We look for the strain along [010] under uniaxial stress that gives Zr2HfWSi4 (Pm) a mean nearest-neighbour distance of 2.5197 Å, within 0.0010 Å, using PBEsol calculations in VASP. Keep in mind that calculations are possible at -3, -2, -1 and 0 % only.

A first calculation at 0 % yields 2.5411 Å.

So far the result is too high, and it is known that stretching a crystal usually moves its atoms apart. The search therefore continues with -2 % and obtains 2.5276 Å.

Taking a straight line through the last two points, the target falls at about -3.2 %. Running at the nearest setting, -3 %, gives 2.5204 Å.

Since this is within the tolerance, no further runs are needed. In total the search took three runs.